This search runs through 10 crystals of four elements one by one. It stops at a maximum zone-centre phonon frequency without LO shift of 278.6 cm⁻¹, within 20.0 cm⁻¹. All calculations use SevenNet-l3i5 in SevenNet.

The volume per atom of every candidate is known from earlier calculations. It is listed below.

| candidate | structure | volume per atom (Å³) |
|---|---|---|
| BaSn2PbS6 | P4/mmm | 25.8 |
| Sb4PClO4 | C2/m | 17.8 |
| Na2AgSbBr6 | Fm-3m | 35.0 |
| Ca3HfTiO7 | I4mm | 13.3 |
| Zr2HfCN2 | I4mm | 12.4 |
| Ba3Hf2TaO9 | P4/mmm | 14.6 |
| Zr3Hf3Ti2O16 | C2 | 11.3 |
| TiCoIrSi2 | Cmme | 14.0 |
| GaCuSO | P3m1 | 15.3 |
| AlGaIn2P4 | P-4m2 | 23.5 |

For crystals of four elements, volume per atom and maximum zone-centre phonon frequency without LO shift tend to move in opposite directions. Earlier results show a larger volume per atom mostly paired with a lower maximum zone-centre phonon frequency without LO shift. This steers the choice.

The search starts with Sb4PClO4. The result is 492.8 cm⁻¹. Too high. BaSn2PbS6, with a larger volume per atom of 25.8 Å³, comes next. It yields 302.0 cm⁻¹. The result exceeds the target. So the search moves to a larger volume per atom, picking Na2AgSbBr6 (35.0 Å³). The result is 170.7 cm⁻¹. The search is complete, with three runs made in total. It did not find the wanted crystal. Its volume per atom should be between 25.8 Å³ and 35.0 Å³, judging by the results and the search rule. The untried candidates all lie outside that range. BaSn2PbS6's result of 302.0 cm⁻¹ was the closest.